## Finding the strain along [11-20] under uniaxial stress that gives WMoS4 (P-6m2) the wanted volume per atom

So here's the problem: for WMoS4 (P-6m2), what strain along [11-20] under uniaxial stress gives a volume per atom of 18.27 Å³, to within 0.02 Å³? We'll work it out with optB88-vdW calculations in SIESTA. Runs exist for -2, -1, 0, +1 and +2 %. Those are the only settings we can pick from.

We start at 0 % and get 18.40 Å³. The value so far is too high. We know that stretching a crystal usually gives it more volume, so the next setting should lie on the side that corrects this. That points to -1 %, which gives 18.28 Å³. So the result falls within the tolerance, and the search is finished after two runs.